Which of these 12 crystals of three elements has a minimum direct gap of 2.158 eV, to within 0.100 eV? We find out by calculating candidates one after another with LDA in SIESTA. All structures used here come from an earlier relaxation with PBEsol.

We already have the mean atomic mass for all candidates, as shown in the table.

| candidate | structure | mean atomic mass (u) |
|---|---|---|
| HfSi2N4 | P2_1/m | 42 |
| Mg3BeO4 | P3m1 | 18 |
| AlB3N4 | Pm | 14 |
| TiSi3O8 | R-3m | 22 |
| MnZnO3 | R32 | 34 |
| MgZnO2 | Pmc2_1 | 30 |
| Si4SnC5 | P3m1 | 29 |
| ZnGeN2 | P2_1/c | 42 |
| HfPbO3 | Pnma | 87 |
| InBiO3 | R32 | 74 |
| Sc2GaN3 | P-3m1 | 34 |
| Zn3Hg2Te5 | I-4m2 | 124 |

For crystals of three elements, earlier results point to a trend: as the mean atomic mass goes up, the minimum direct gap mostly goes down. So a higher mean atomic mass suggests a smaller minimum direct gap, and we pick accordingly.

We start with Zn3Hg2Te5. Its minimum direct gap is 0.312 eV. The result is below target, so a lower mean atomic mass is called for. InBiO3 has 74 u and comes out at 1.662 eV. Since the value is too low, we try HfSi2N4, which has a lower mean atomic mass of 42 u. Result: 2.193 eV. So this is the one, and the search ends here.